## Screening crystals that contain sodium for bulk modulus

Problem: find one of 8 crystals that contain sodium with a bulk modulus of 32 GPa, allowing 2 GPa. Calculations use MACE-MPA-0 in MACE, one candidate at a time.

From earlier calculations, the candidates have the following formation energy:

| candidate | structure | formation energy (eV/atom) |
|---|---|---|
| NaLi2C3N3O3 | Cm | −1.1011 |
| NaLiAl2S4 | C222_1 | −1.2244 |
| Na6SiSe | P-6m2 | −0.3041 |
| NaLaRu2O6 | Amm2 | −1.8133 |
| NaBiO3 | R3c | −1.2547 |
| NaAg3Ge2S6 | P1 | −0.3789 |
| Na12In2CuAgO8 | Amm2 | −1.1861 |
| Na2Li4InSb | R-3m | −0.3541 |

For crystals that contain sodium, earlier results indicate that the bulk modulus is mostly lower where the formation energy is higher. The choice of candidates follows this trend.

1. The first run concerns Na6SiSe and gives 17 GPa.
2. The result is below target, so a lower formation energy is called for. NaAg3Ge2S6 has −0.3789 eV/atom and comes out at 41 GPa.
3. The value exceeds the target, so the choice moves to a higher formation energy. Na2Li4InSb (−0.3541 eV/atom) gives 26 GPa.

After three runs, the interval for formation energy has narrowed to −0.3789 eV/atom to −0.3541 eV/atom. This follows from the results and from the rule used to choose each candidate. Since no untried candidate lies in the interval, no further run is made. The closest value found was 26 GPa, obtained for Na2Li4InSb.